At which biaxial strain in the (0001) plane does the density of TaMo3S8 (P-6m2) reach 5.20 g/cm³, to within 0.02 g/cm³? Calculations with vdW-DF-cx in SIESTA answer this. The choice is restricted to 0, +1.5, +3 and +4.5 %.

Starting at 0 %, the value comes out at 5.60 g/cm³. +1.5 % is tried next because the value so far is too high and stretching a crystal usually lowers its density. The result is 5.46 g/cm³.

A straight line through the last two runs reaches the target at about +4.3 %. The nearest available setting, +4.5 %, gives 5.20 g/cm³. This is close enough, and the search ends.